### Candidate search for a specified elastic constant C33 among crystals that contain titanium

This search looked for a crystal among 10 crystals that contain titanium whose elastic constant C33 was 271.02 GPa to within 5.00 GPa. Each candidate was calculated separately with PET-OMAD-S in UPET 0.3.1.

For each candidate, formation energy was available from earlier calculations and is shown here.

```
candidate,formation energy (eV/atom)
Ti3NbGe2 (I4mm),-0.63
TiNb2Ru3 (P4/mmm),-0.37
HfTiWN3 (P3m1),-1.28
Ti3Ta2 (P3m1),0.10
HfTiN2 (P-6m2),-1.86
Hf4TiTa5Si6 (P3),-0.71
TiTaAl2 (I4/mmm),-0.34
Ti4AlInN2 (P-6m2),-1.27
Ti3Pd5 (P4/mmm),-0.63
Hf3Ti2Si3 (P6_3/mcm),-0.87
```

Candidates were picked using a trend seen in earlier results for crystals that contain titanium, where those with a higher formation energy mostly showed a lower elastic constant C33. The first calculation, for Ti3Ta2, gave 237.61 GPa. Since the last result fell short of the target, TiTaAl2 was tried next, as its formation energy of -0.34 eV/atom was lower. It gave 227.60 GPa. Against the rule of thumb, the value for TiTaAl2 lay further from the target, so formation energy was not all that counted. More candidates followed. Being too low, the value called for a crystal with a lower formation energy. Ti3NbGe2, at -0.63 eV/atom, was chosen and gave 274.44 GPa. With a result within the tolerance around the target of 271.02 GPa, this crystal was taken as the match after three runs.